### Strain along [100] under uniaxial stress as a control on the density of RuWN (P4/nmm)

At which strain along [100] under uniaxial stress would the density of RuWN (P4/nmm) come to 14.46 g/cm³, within 0.01 g/cm³? We answered this with r2SCAN runs in the unnamed plane-wave code. The search was limited to the settings for which runs were possible, namely -2.4, -1.2, 0, +1.2 and +2.4 %.

We started at +1.2 %, which gave 14.32 g/cm³.

Because stretching a crystal usually lowers its density, and the value so far was too low, we moved to -1.2 %. It gave 14.46 g/cm³. The value was within the tolerance, which ended the search.